Finding the pressure at which TiC (rock salt) reaches a target elastic constant C12

To find the pressure at which the elastic constant C12 of TiC (rock salt) is 132.4 GPa, within 0.9 GPa, I ran a series of calculations with PBEsol in Quantum ESPRESSO. The settings open to us are 0, 3, 6 and 12 GPa, and no other values can be run.

The first setting was 0 GPa, with a result of 123.5 GPa.

Because the run at the end of the range already gave too low a value, the remaining candidates all lay on one side of it. Of those, 6 GPa was next, and it gave 132.9 GPa. Since this lies within the tolerance, the search was complete after two runs.